This brief seeks the strain along [100] under uniaxial stress that brings the mean nearest-neighbour distance of Sr2HfTiO6 (P4/mmm) to 2.1479 Å within 0.0009 Å, using SevenNet-0 in SevenNet. Calculations are restricted to -2, -1, 0, +1 and +2 %, with no values in between.

A first run at 0 % yields 2.1637 Å.

The value so far is too high. Since stretching a crystal usually moves its atoms apart, the next setting is -1 %, which gives 2.1556 Å.

By a linear estimate the target lies at about -2.0 %. The nearest setting is -2 %, and it returns 2.1478 Å.

This is within the tolerance, so the search ends.

For reference, the runs are tabulated here in the sequence in which they were made.

\begin{tabular}{lr}
\hline
strain (\%) & mean nearest-neighbour distance (Å) \\
\hline
0 & 2.1637 \\
-1 & 2.1556 \\
-2 & 2.1478 \\
\hline
\end{tabular}